Problem: which of 9 crystals that contain hafnium has an effective electron mass of 0.54 mₑ, to within 0.05 mₑ? We calculate the effective electron mass with PBE in ABINIT, one candidate at a time. The table below lists the minimum direct gap for each candidate, taken from earlier calculations.

| candidate | minimum direct gap (eV) |
|---|---|
| HfSiC2 (P6_3mc) | 1.10 |
| Zr3Hf2O10 (I4/mmm) | 3.50 |
| HfSi2GeO8 (I-4m2) | 1.28 |
| ZrHfGe2O8 (C222) | 2.79 |
| HfO2 (I4_1/amd) | 4.68 |
| ZrHf3O8 (P1) | 3.96 |
| Zr2HfSiO8 (I-4) | 4.16 |
| HfSnO4 (P-4m2) | 1.85 |
| Li6Hf2O7 (C2/c) | 4.45 |

In earlier work on crystals that contain hafnium, crystals with a larger minimum direct gap mostly had a larger effective electron mass. We rely on this trend, within crystals that contain hafnium, to pick the next candidate.

1. The first candidate is ZrHf3O8, and its effective electron mass comes out as 1.56 mₑ.
2. That is too high, so the next candidate has a smaller minimum direct gap: HfSnO4, with 1.85 eV. It gives 0.28 mₑ.
3. The result is below target, so ZrHfGe2O8, with a larger minimum direct gap of 2.79 eV, is next. It gives 0.57 mₑ.

The search ends here, since this is the crystal we wanted.